The task is to determine the pressure that brings the density of Al6CuIr (P-6m2) to 5.59 g/cm³ within 0.01 g/cm³. All runs use RPBE in VASP 6.6.1. The accessible settings are limited to 0, 1.5, 3 and 6 GPa.

Starting at 0 GPa, the calculation gives 5.45 g/cm³. The current value is too low. Since pressure raises the density, the next run uses 3 GPa. It gives 5.59 g/cm³. The result meets the target of 5.59 g/cm³ within tolerance. The search ends after two runs.